## Volume per atom of Li2AuSn (F-43m) as a function of biaxial strain in the (111) plane

Calculations with r2SCAN in GPAW were run to find the biaxial strain in the (111) plane that brings the volume per atom of Li2AuSn (F-43m) to 17.42 Å³, within 0.06 Å³. Runs are restricted to -2.4, -1.2, 0, +1.2 and +2.4 %, and no intermediate settings can be computed.

Starting at 0 %, the calculation yields 17.12 Å³.
It is known that stretching a crystal usually gives it more volume. As the current value is too low, the next setting is +1.2 %, and it gives 17.45 Å³.
That is close enough to 17.42 Å³, so the search stops after two runs.